Sought: a crystal among 13 films with (100) faces whose ionisation energy is 8.418 eV, within 0.200 eV. The ionisation energy is obtained with HSE06@PBE in GPAW, for one candidate at a time. Relaxation of the crystal structures had been carried out with PBEsol in advance. Values of the band gap from earlier calculations are given below for all candidates.

| candidate | crystal structure | film | band gap (eV) |
|---|---|---|---|
| InHO2(100) | Pmn2_1 | 6.6 Å | 3.4 |
| CsRbO2(100) | Imm2 | 10.5 Å | 2.4 |
| HfSiO4(100) | Pmn2_1 | 6.0 Å | 5.8 |
| LiGaS2(100) | Pmn2_1 | 17.1 Å | 3.2 |
| Al2B3N5(100) | C2 | 9.4 Å | 4.9 |
| Zn2HgSe3(100) | Imm2 | 4.1 Å | 2.8 |
| AlIn2N3(100) | Cmc2_1 | 5.1 Å | 1.4 |
| MgCd2Se3(100) | I-4m2 | 4.3 Å | 3.0 |
| NaInTeSe(100) | C2/m | 4.0 Å | 2.9 |
| Ba2CdAs2(100) | Cmc2_1 | 9.1 Å | 1.1 |
| ZrHfO4(100) | Pmmn | 5.4 Å | 4.3 |
| Ag2Se(100) | Cmcm | 4.6 Å | 2.8 |
| ZrO2(100) | Pca2_1 | 7.9 Å | 5.5 |

The choice was guided by earlier results for films with (100) faces, in which the ionisation energy is mostly higher where the band gap is larger.

The first candidate is AlIn2N3(100), and its ionisation energy comes out as 5.588 eV. A crystal with a larger band gap is required, as the last value is too low. ZrHfO4(100), whose band gap is 4.3 eV, yields 5.837 eV. Since the value is too low, a candidate with a larger band gap is chosen. HfSiO4(100) (5.8 eV) gives 8.434 eV. The target 8.418 eV is thereby met, so this crystal was taken as the one looked for.